PBEsol calculations in GPAW locate the biaxial strain in the (001) plane that gives LiGa (Fd-3m) a density of 4.26 g/cm³, within 0.01 g/cm³. The available runs cover -3, -2, -1 and 0 % and no settings in between.

The search begins at −1 %, which gives 4.29 g/cm³.

The current result is too high, and stretching a crystal usually lowers its density. The search therefore tries 0 % next and obtains 4.26 g/cm³. The result lies within the tolerance, which ends the search after two runs.